This search asks at which biaxial strain in the (001) plane Nb (bcc) reaches a density of 8.88 g/cm³, within 0.01 g/cm³. The unnamed code with PBEsol supplies the values. Only the settings -1.5, -0.75, 0, +0.75 and +1.5 % are available for a run, and the search stays within them.

A first run at 0 % returns 8.82 g/cm³.

At this point the value is too low. The next run uses -0.75 %, because stretching a crystal usually lowers its density, and it gives 8.89 g/cm³. This meets the target of 8.88 g/cm³ within the tolerance, after two runs in total.